## The volume per atom of CoNiSi4 (P4/mmm) as a function of strain along [001] under uniaxial stress

This section follows a search for the strain along [001] under uniaxial stress at which the volume per atom of CoNiSi4 (P4/mmm) equals 12.956 Å³ within 0.004 Å³, using PBE in Quantum ESPRESSO. We cannot choose the setting freely, because runs are possible only at -1.5, -0.75, 0, +0.75 and +1.5 %.

Our first run is at 0 %. It gives 13.001 Å³. As stretching a crystal usually gives it more volume, and the present value is too high, the search moves towards -0.75 %. With this setting we obtain 12.981 Å³.

Drawing a straight line through the last two results, we expect the target near -1.69 %. We run the closest available setting, -1.5 %, and obtain 12.956 Å³. This is within the tolerance of the target, so the search ends here.

All of the runs discussed so far are collected in the following table in the order they were carried out.

```
strain (%)	volume per atom (Å³)
0	13.001
-0.75	12.981
-1.5	12.956
```